Sought is the biaxial strain in its plane that brings the band gap of CrWO6 (single layer) to 0.840 eV, to within 0.004 eV, as calculated with PBEsol in GPAW. All structures come from an earlier relaxation with PBE, a different method. Runs can be done only at 0, +1, +2 and +3 %.

Run one is made at 0 % and gives 0.927 eV. Result of the first run: too high, at an extreme setting. That leaves the settings on one side only. Next: +1 %, which gives 0.908 eV. Further in the same direction, at +2 %, the result is 0.876 eV. Next comes +3 %, the available setting nearest to +3.1 %, where a straight line through the last two runs reaches the target. It gives 0.841 eV. This is within the tolerance, so the search ends here.